Target: a volume per atom of 14.1 Å³ within 0.6 Å³, among 10 crystals that contain silicon. Each candidate was calculated individually with PBE using VASP. Each candidate is listed below with its mean atomic mass, which was available before the search.

```json
[
  {"candidate": "Si2Bi2Se", "structure": "P6/mmm", "mean atomic mass (u)": 110.6},
  {"candidate": "Ti3NiSi4", "structure": "P4mm", "mean atomic mass (u)": 39.3},
  {"candidate": "SiSe3", "structure": "Imma", "mean atomic mass (u)": 66.2},
  {"candidate": "Si2C3", "structure": "P1", "mean atomic mass (u)": 18.4},
  {"candidate": "Mo3Si", "structure": "P6mm", "mean atomic mass (u)": 79.0},
  {"candidate": "SiSn2", "structure": "P6/mmm", "mean atomic mass (u)": 88.5},
  {"candidate": "Li2SiN3", "structure": "P6/mmm", "mean atomic mass (u)": 14.0},
  {"candidate": "MoSi7", "structure": "P-43m", "mean atomic mass (u)": 36.6},
  {"candidate": "Si3As", "structure": "ReO3 type", "mean atomic mass (u)": 39.8},
  {"candidate": "NaSi2P3", "structure": "P-3m1", "mean atomic mass (u)": 28.7}
]
```

Among crystals that contain silicon, a higher mean atomic mass has mostly gone with a larger volume per atom in earlier results, and the selection was made accordingly.

For Mo3Si, the first candidate, the calculated volume per atom is 20.9 Å³. To lower the result, a candidate with a lower mean atomic mass was selected: Si3As, with 39.8 u. It gives 29.0 Å³. Contrary to the expected trend, the result for Si3As is further from the target. The mean atomic mass is therefore not all that counts. Further candidates were calculated. Since the value exceeds the target, Li2SiN3 was taken next because of its lower mean atomic mass of 14.0 u. The result is 7.7 Å³. Connecting the last two results by a straight line gives a mean atomic mass of about 21.8 u for the target. The next candidate, Si2C3 (18.4 u), gives 13.6 Å³. This crystal meets the criterion, and the search stops here.